A crystal is sought among 12 crystals that contain lithium whose density lies within 0.100 g/cm³ of 4.328 g/cm³. The candidates are calculated in turn with PBE, run in VASP 6.6.1. The mean atomic mass of each candidate is known beforehand. The values are:

| candidate | mean atomic mass (u) |
|---|---|
| LiSnF3 (P4/mmm) | 37 |
| LiCl (P-6m2) | 21 |
| Li2Zr2O3 (I4/mmm) | 35 |
| LiBe4 (Im-3m) | 9 |
| LiS3 (Cu3Au type) | 26 |
| LiBH3 (cubic perovskite) | 4 |
| Li2ZrO2 (P6/mmm) | 27 |
| Li4In (Im-3m) | 29 |
| Li2Ru (CdI2 type) | 38 |
| LiTmH4 (Pmmm) | 30 |
| LiAl5B (R-3m) | 22 |
| LiBeAl (P3m1) | 14 |

For crystals that contain lithium, earlier results indicate that a higher mean atomic mass mostly goes with a higher density. The search uses this relation.

We start with LiS3, which gives 2.671 g/cm³. The value is too low. Moving to a higher mean atomic mass, we calculate LiSnF3, whose mean atomic mass is 37 u, and obtain 3.040 g/cm³. Since the value falls short of the target, we turn to a crystal with a higher mean atomic mass, Li2Ru (38 u). Its result is 4.397 g/cm³. The search ends here after three runs: this crystal meets the target.